Task: tune the biaxial strain in the (010) plane until TiO2 (Pbca) has a strain normal to the plane of 1.8 %, within 0.2 %. All runs are PBEsol in VASP 6.6.1. The available settings are limited to -1.6, -0.8, +0.8 and +1.6 %, and the answer must be sought among these.

Starting point +0.8 %, result −0.9 %. −0.8 % is the next setting to try, since the current value is too low and a crystal that is stretched in a plane usually gets thinner across it. It comes out at 0.9 %. The linear estimate says about −1.60 %. We ran the nearest available setting, −1.6 %, and got 1.8 %. This falls within the tolerance of the target, and the search ends after three runs.